The aim is to find, among 10 crystals of space group P3m1, a crystal whose minimum optical phonon frequency is 17.3 cm⁻¹ to within 3.0 cm⁻¹. The minimum optical phonon frequency was computed with PBEsol in GPAW, one candidate at a time. Earlier calculations give the mean nearest-neighbour distance of every candidate. These values are collected in the table below.

```
candidate  mean nearest-neighbour distance (Å)
AlBSbP                                  2.1545
YCuTe2                                  2.6730
Al4Sb2AsP                               2.5012
InCuSe2                                 2.4510
CoCuPdSn                                2.4365
NbVN2                                   1.8957
AlGa2As3                                2.4608
Hg2TeS                                  2.6195
Al2CuAu                                 2.6057
Al2PN                                   2.0290
```

Earlier results for crystals of space group P3m1 show that those with a larger mean nearest-neighbour distance mostly have a lower minimum optical phonon frequency. We use this to guide the choice of candidates.

A first calculation for Al2PN gives 144.4 cm⁻¹. This is too high, so the next candidate should have a larger mean nearest-neighbour distance. We chose Hg2TeS, with a mean nearest-neighbour distance of 2.6195 Å, which gives 16.5 cm⁻¹. With this result, the crystal is identified after two runs.